Finding the biaxial strain in the (001) plane that gives Ba2HfTiO6 (Fm-3m) a target density

The goal is a density of 7.290 g/cm³, within 0.020 g/cm³, for Ba2HfTiO6 (Fm-3m), and the setting we vary is the biaxial strain in the (001) plane. All runs use PBE in VASP. Runs are only possible at the following settings: -1.2, 0, +1.2 and +2.4 %.

The search begins at 0 %, where the value is 7.169 g/cm³.

Our current value is too low. Physics points the way here: stretching a crystal usually lowers its density. Following that, we moved to -1.2 % and obtained 7.285 g/cm³.

This meets the tolerance, and the search is finished.